Screening sheets that contain tantalum for a given density of states near the Fermi level

Which of 11 sheets that contain tantalum has a density of states near the Fermi level of 0.59 states/eV per atom, within 0.02 states/eV per atom? To answer this, candidates are calculated one after another using rev-vdW-DF2 in VASP 6.6.1.

The mean nearest-neighbour distance of each candidate is known from earlier calculations and is listed below.

```
candidate          form  mean nearest-neighbour distance (Å)
TaWS4          2 layers                               2.4313
TaSnSe2S2      2 layers                               2.5350
TaSnSeS3       2 layers                               2.4950
TaSeS          2 layers                               2.5185
ZrHfTaS6       2 layers                               2.5023
TaWMo2S8       2 layers                               2.4142
TaInPI     single layer                               2.6189
Ta2PdS6        2 layers                               2.4106
TaMoSe2S2      3 layers                               2.4753
Ta2Te          2 layers                               2.8829
TaSe2          4 layers                               2.6046
```

In earlier work on sheets that contain tantalum, those with a larger mean nearest-neighbour distance were mostly found to have a higher density of states near the Fermi level. Candidates are picked with this in mind. The search starts with TaSeS, which gives 0.81 states/eV per atom. This is too high, so a crystal with a smaller mean nearest-neighbour distance comes next: Ta2PdS6, whose mean nearest-neighbour distance is 2.4106 Å. It gives 0.15 states/eV per atom. Drawing a straight line through the two latest results gives a mean nearest-neighbour distance of about 2.4825 Å. TaMoSe2S2, with 2.4753 Å, is the nearest of those remaining and gives 0.57 states/eV per atom. With this the search is complete after three runs: this is the crystal required.